Target mean nearest-neighbour distance of Sn3SeS5 (P3m1) and the corresponding biaxial strain in the (0001) plane

A mean nearest-neighbour distance of 2.5917 Å, within 0.0010 Å, was sought for Sn3SeS5 (P3m1) by varying the biaxial strain in the (0001) plane. All runs were performed with PBE+D3(BJ) in GPAW 26.7.0. Runs are restricted to the settings -2.25, -1.5, -0.75 and 0 %.

The calculation at 0 %, the first of the series, gave 2.5991 Å.

The result up to this point was too high. This, together with the fact that stretching a crystal usually moves its atoms apart, led to -1.5 % being calculated next, and 2.5841 Å was obtained.

A linear estimate from the last two runs places the target near -0.74 %. The run was made at -0.75 %, the closest setting available, and gave 2.5915 Å.

As this falls within the tolerance, no further settings were examined.